We look for the number of layers at which SnSeS (P3m1) has a band gap of 1.079 eV, within 0.010 eV, and run r2SCAN+D3(BJ) calculations in GPAW 26.7.0 to find it. Before these calculations, we relax all crystal structures with PBE+D3(BJ). Runs exist only at the following settings: 1, 2, 3 and 4 layers.

We start at 3 layers and obtain 0.996 eV. That is too low, and one run does not show which way to go, so a second run follows at 1 layer. It gives 1.223 eV. Since the results at 1 layer and 3 layers bracket the target, we run at 2 layers, which lies in between, and obtain 1.075 eV. This lies within the tolerance, so the search stops.